# Setting the density of In4CuAuSn4 (C2) by biaxial strain in the (001) plane

Which biaxial strain in the (001) plane gives In4CuAuSn4 (C2) a density of 8.252 g/cm³? A deviation of up to 0.010 g/cm³ is accepted. The density is calculated with PBEsol in VASP 6.6.1. Runs are possible only at -0.75, 0, +0.75 and +1.5 %.

A first calculation at 0 % gives 8.394 g/cm³.

Current value: too high. Because stretching a crystal usually lowers its density, we move to +0.75 %. Result: 8.323 g/cm³.

Assuming a straight line through the last two runs, the target falls at about +1.50 %. The nearest setting, +1.5 %, gives 8.252 g/cm³.

The target is 8.252 g/cm³, and this result lies within the tolerance. We stop here.